Our question concerns SnSiO4 (Cmmm): which strain along [100] under uniaxial stress yields a mean nearest-neighbour distance of 1.8657 Å within 0.0007 Å? We proceed by running PBE+D3 calculations in SIESTA 5.4.2. Calculations are available only at -1, -0.5, 0, +0.5 and +1 %, so the answer has to be one of these settings.

Starting at 0 %, we find 1.8584 Å.

At present the result is too low. We know that stretching a crystal usually moves its atoms apart, and this points towards +1 %. That setting gives 1.8656 Å. This lies within the tolerance, so 1.8657 Å counts as reached after two runs in total.